The question is which of 12 crystals of space group P1 has a band gap of 4.52 eV, within 0.10 eV. The band gap is calculated for one candidate at a time with r2SCAN in VASP. For each candidate, the table below gives the volume per atom obtained in previous calculations.

| candidate | volume per atom (Å³) |
|---|---|
| CdSiGeSnO7 | 12.49 |
| V2SbAsO8 | 12.01 |
| Al4In2WO12 | 10.38 |
| AlGa7In4As6P6 | 23.27 |
| TaNbMo2As8 | 17.59 |
| La9Pd5Pt | 28.12 |
| CaMgGe4O10 | 10.97 |
| Cd4Si3GeAs4P4 | 22.86 |
| CuAsN2 | 11.80 |
| HfSi2GeO8 | 9.93 |
| Ta2NbW3C5 | 11.60 |
| Al2Ga4AsP5 | 20.71 |

For crystals of space group P1, previous calculations indicate that the band gap is mostly smaller where the volume per atom is larger. The candidates are selected on this basis.

Starting with Cd4Si3GeAs4P4, one obtains 1.33 eV. The result falls short of the target. The next candidate is therefore Al4In2WO12, whose volume per atom is smaller at 10.38 Å³. Its result is 3.22 eV. This is too low, so a crystal with a smaller volume per atom is taken next: HfSi2GeO8, with a volume per atom of 9.93 Å³. It gives 4.54 eV. Since this crystal matches the target of 4.52 eV, the search concludes with it.